For 13 crystals of space group R32, the band gap is computed candidate by candidate with revPBE in SIESTA until one reaches 1.168 eV within 0.100 eV.

Prior values of mean atomic mass for every candidate are given in the table below.

```
candidate  mean atomic mass (u)
SiPbO3                    56.66
VFeO3                     30.96
SnPbO3                    74.78
AlGaO3                    28.94
PbTiO3                    60.61
Ta2WN3                    97.96
Mg2Zn                     38.00
TaNb2C3                   67.13
Zn5Pb                     89.02
ScGaO3                    32.54
ScAlO3                    23.99
CrFeO3                    31.17
Zn5Sb                     74.78
```

For crystals of space group R32, a smaller band gap is mostly found together with a higher mean atomic mass, according to earlier results. Candidates are chosen accordingly. Starting with ScAlO3, the band gap is 4.322 eV. Since the result is too high, the next candidate has a higher mean atomic mass. SnPbO3, with 74.78 u, gives 1.227 eV. With this result, the crystal matching the target of 1.168 eV is found.